Screening crystals that contain nickel by maximum atomic spin moment

Which of 11 crystals that contain nickel comes to a maximum atomic spin moment of 2.02 μB, give or take 0.07 μB? To find out, PBE calculations in Quantum ESPRESSO are run for one candidate at a time. Values of the density of states near the Fermi level from earlier calculations are available for all candidates and are shown below.

```
candidate           DOS within 0.2 eV of the Fermi level (states/eV per atom)
Fe2Co2Ni3 (I4mm)                                                        0.990
Co2NiRu (R3m)                                                           1.372
Co2NiIr (P2_1/m)                                                        1.217
Fe2Ni3Pt2 (I4/mmm)                                                      1.264
AlCo2Ni (P-6m2)                                                         1.131
CoNi2Cu4 (Imm2)                                                         1.043
CoNi2Pt (R3m)                                                           1.301
MnFeNiPt (P4mm)                                                         1.208
MnNi2Ge (Heusler)                                                       0.661
Fe2Ni2PdPt3 (Pmm2)                                                      0.831
V6NiSi (Pm-3)                                                           1.567
```

Earlier results for crystals that contain nickel point to a tendency for the maximum atomic spin moment to be smaller when the density of states near the Fermi level is higher, and the search makes use of this.

The calculation for V6NiSi, the first candidate, yields a maximum atomic spin moment of 0.24 μB. That is too low, so a crystal with a lower density of states near the Fermi level is chosen next: CoNi2Cu4, whose density of states near the Fermi level is 1.043 states/eV per atom. It gives 1.71 μB. By a linear estimate from the last two results, the target corresponds to a density of states near the Fermi level near 0.932 states/eV per atom. The closest remaining candidate is Fe2Co2Ni3 (0.990 states/eV per atom), which yields 2.62 μB. After three runs, the closest result remains that of CoNi2Cu4, at 1.71 μB. The search rule and the values obtained so far indicate that the wanted crystal has a density of states near the Fermi level between 0.990 states/eV per atom and 1.043 states/eV per atom, and as no untried candidate lies in that range, the search ends without a match.